## Searching crystals that contain tellurium for a chosen effective hole mass

Task: among 11 crystals that contain tellurium, find one whose effective hole mass is 0.340 mₑ, within 0.020 mₑ. The effective hole mass comes from PBE calculations in Quantum ESPRESSO, done one at a time. Earlier calculations give the minimum direct gap for each candidate, as listed below.

```
candidate           minimum direct gap (eV)
RuTeSe (Pmn2_1)                         0.8
Cd5Te3Se2 (I-4m2)                       0.4
ZnPb4Te3S2 (Cm)                         1.3
Zn5Te2SeS2 (I-4m2)                      0.9
Zn4TeSe3 (P-43m)                        0.9
Ba2TeO (R-3m)                           1.6
MgCd2Te2S (Imm2)                        0.9
Zn6TeSe4S (P3m1)                        0.3
Cd5TeSe4 (I-4m2)                        0.4
TiTl2CdTe4 (I-42m)                      1.1
Zn3Te2S (Cm)                            0.6
```

Among crystals that contain tellurium, a larger minimum direct gap mostly goes with a larger effective hole mass, according to earlier results. The search uses this as a guide.

First comes RuTeSe, with an effective hole mass of 0.601 mₑ. Since the value is too high, Cd5Te3Se2 is chosen next for its smaller minimum direct gap, 0.4 eV. It gives 0.118 mₑ. A straight line through the last two results puts the target at a minimum direct gap of about 0.6 eV. Of the remaining candidates, Zn3Te2S comes nearest, with 0.6 eV, and gives 0.207 mₑ. The search ends without a match. Based on the results so far and the rule that guided the search, the wanted crystal should have a minimum direct gap between 0.6 eV and 0.8 eV. None of the untried candidates falls in that range. The closest result was that of Zn3Te2S, at 0.207 mₑ.